At what biaxial strain in the (0001) plane is the volume per atom of GaInAs2 (R3m) equal to 27.164 Å³, within 0.080 Å³? We settle this with PBEsol calculations in GPAW. Calculations can be done at 0, +1.5, +3 and +4.5 % and at no other settings.

At +3 %, the first result is 26.633 Å³. The current value is too low. From physics, stretching a crystal usually gives it more volume, so the search moves on to +4.5 %. The result is 27.205 Å³. That is within the tolerance, so the search ends here after two runs.